**SiGe2C (P-4m2): finding the biaxial strain in the (001) plane that gives the wanted mean nearest-neighbour distance**

We want the mean nearest-neighbour distance of SiGe2C (P-4m2) to be 2.137 Å, give or take 0.002 Å. The setting we change is the biaxial strain in the (001) plane. Each run is a PET-MAD-S 1.6 calculation in UPET. The calculations can be done at -2, -1, 0, +1 and +2 %. No other settings are available.

The first try is at 0 %, and it gives 2.143 Å.

The last value was too high. Since stretching a crystal usually moves its atoms apart, the right move is toward -1 %. The result there is 2.133 Å.

So no setting hits the target. The target, 2.137 Å, falls between the results for -1 % and 0 %, two neighbouring settings, but both miss by more than the tolerance. The best we have is -1 %, which gives 2.133 Å. A straight line between the two results would reach the target near -0.6 %.